Aim: to find the share of Cd replaced by Zn at which the Poisson's ratio of CdO (zinc blende) reaches 0.3858, within 0.0003. Method: WC calculations in SIESTA. The available settings are limited to 0, 25, 50, 75 and 100 %, and each run uses one of these.

Starting at 0 %, the calculation yields 0.4312.

The first run used an end setting of the range and its result was too high, so only settings on one side remain. The next is 50 %, which gives 0.4248.

Not far enough yet. The next setting, 75 %, lies further in the same direction and returns 0.3858.

The value is within the tolerance, which ends the search after three runs.

Each of the runs described is set out in the table that follows, in the order performed.

| share replaced (%) | Poisson's ratio |
|---|---|
| 0 | 0.4312 |
| 50 | 0.4248 |
| 75 | 0.3858 |